### Finding the biaxial strain in the (100) plane at which AgAu3Pd4 (C2/m) reaches a target density

The question addressed here is which biaxial strain in the (100) plane brings the density of AgAu3Pd4 (C2/m) to 14.201 g/cm³, to within 0.020 g/cm³, and it is answered by a series of MACE-MPA-0 calculations with MACE. Runs are available at -1.5, 0, +1.5 and +3 % and at no other setting.

Starting at 0 %, we obtain 14.041 g/cm³. As the current result is too low and stretching a crystal usually lowers its density, the search continues on the side this indicates, with -1.5 %. That run gives 14.201 g/cm³. The target of 14.201 g/cm³ is thus met within the tolerance, which concludes the search.